## Selection of a crystal by density of states near the Fermi level from films with (001) faces that contain nickel

The aim was to find which of 11 films with (001) faces that contain nickel had a density of states near the Fermi level of 1.11 states/eV per atom, within 0.03 states/eV per atom. The density of states near the Fermi level was calculated for one candidate at a time with PBE in VASP.

The table below records the mean nearest-neighbour distance of each candidate, taken from earlier calculations.

```
candidate        crystal structure                     film  mean nearest-neighbour distance (Å)
AlCo2Ni2Pt(001)                  –  13 Å, Al at the surface                                2.528
KNiS2(001)                    C2/c                   10.2 Å                                2.378
NiSi(001)                        –  11 Å, Ni at the surface                                2.335
ZrNi(001)                     Cmcm                    6.1 Å                                2.581
NiAs2(001)                    Pa-3                   11.6 Å                                2.332
FeNi(001)                     P2/m                   22.6 Å                                2.488
Ni4Si3Ge(001)                    –  11 Å, Ge at the surface                                2.294
Ga2Ni3Sb2(001)                C2/m                   10.3 Å                                2.429
NiGe(001)                     Pnma                   11.7 Å                                2.364
NiCu5(001)                    P2/m                   18.7 Å                                2.529
MgNiO2(001)                      –   8 Å, Mg at the surface                                2.093
```

The choice of candidates followed a trend seen in earlier results for films with (001) faces that contain nickel: where the mean nearest-neighbour distance was larger, the density of states near the Fermi level was mostly higher as well.

For KNiS2(001), the first candidate, the result was 0.80 states/eV per atom. Too low. A larger mean nearest-neighbour distance was sought, and FeNi(001), at 2.488 Å, gave 0.87 states/eV per atom. Below target, so the search moved to a larger mean nearest-neighbour distance: ZrNi(001) (2.581 Å) gave 1.11 states/eV per atom. It matched 1.11 states/eV per atom within the tolerance, which identified it as the crystal looked for. The search took three runs.